# Maximum atomic spin moment of crystals that contain manganese and selection of a candidate

A crystal with a maximum atomic spin moment of 3.38 μB, within a tolerance of 0.07 μB, is sought among 11 crystals that contain manganese. Calculations are performed one crystal at a time, with OFR2 in VASP. Values of mean nearest-neighbour distance from earlier calculations are given for all candidates in the following table.

| candidate | structure | mean nearest-neighbour distance (Å) |
|---|---|---|
| MnCo2Sn | Heusler | 2.5583 |
| MnInCo2 | Heusler | 2.5538 |
| MnFe3 | Fm-3m | 2.4131 |
| MnPd2Sn | Heusler | 2.7453 |
| Mn2N | P-31m | 1.9383 |
| MnFe2Co | P4/mmm | 2.4246 |
| MnAg2Sn | Heusler | 2.8539 |
| MnPt2Sn | Heusler | 2.7608 |
| MnAu2Sn | Heusler | 2.8655 |
| MnNi | CsCl type | 2.4966 |
| MnNi6Sn | Fm-3m | 2.5498 |

Among crystals that contain manganese, a larger mean nearest-neighbour distance has mostly been found together with a larger maximum atomic spin moment in earlier results, and the search is guided accordingly.

A first calculation for MnFe3 gave a maximum atomic spin moment of 2.19 μB.

Being below the target, the result points to a larger mean nearest-neighbour distance. For MnAg2Sn (mean nearest-neighbour distance 2.8539 Å), the calculation gave 4.01 μB.

A linear estimate from the last two points places the target near a mean nearest-neighbour distance of 2.7013 Å. The closest remaining candidate is MnPd2Sn, at 2.7453 Å, which yielded 3.99 μB.

Since the value was above the target, MnNi was tried next, with a smaller mean nearest-neighbour distance of 2.4966 Å. The result was 3.61 μB.

Joining the last two results by a straight line, the target corresponds to a mean nearest-neighbour distance of approximately 2.3461 Å. The calculation for MnFe2Co, the nearest remaining candidate at 2.4246 Å, gave 2.48 μB.

After five runs, the search was concluded. According to the guiding rule and the values computed so far, a suitable crystal would be expected to have a mean nearest-neighbour distance in the range from 2.4246 Å to 2.4966 Å. None of the remaining candidates lies in this range. Of the crystals examined, MnNi came closest, with 3.61 μB.